# Finding a crystal with a chosen estimated Vickers hardness among crystals of space group Cm that contain nitrogen

Which of 12 crystals of space group Cm that contain nitrogen had an estimated Vickers hardness of 26.80 GPa, within 0.40 GPa? To find out, we calculated the estimated Vickers hardness of one candidate at a time, using PET-OMAD-S in UPET 0.3.1. For each candidate, the mean nearest-neighbour distance was available from earlier calculations, and we gathered these values into the table below.

| candidate | mean nearest-neighbour distance (Å) |
|---|---|
| B2PN | 1.694 |
| AlIn2As2N | 2.184 |
| AlGaIn3N5 | 1.987 |
| AlGa2BN4 | 1.742 |
| AlGa3In2N6 | 1.952 |
| GaInN2 | 1.997 |
| AlIn5As2N4 | 2.147 |
| AlGa2In3N6 | 1.983 |
| Al2Ga3InN6 | 1.929 |
| AlGaIn4N6 | 2.032 |
| In4As2PN | 2.387 |
| Al2In4PN5 | 2.069 |

Our choice was guided by earlier results for crystals of space group Cm that contain nitrogen. In those, a larger mean nearest-neighbour distance had mostly come with a lower estimated Vickers hardness. We began with GaInN2 and obtained an estimated Vickers hardness of 10.69 GPa. This was too low, so next we chose a crystal with a smaller mean nearest-neighbour distance: B2PN, whose mean nearest-neighbour distance is 1.694 Å. It gave 26.95 GPa. Since this matched the target of 26.80 GPa closely enough, we had found the crystal we wanted.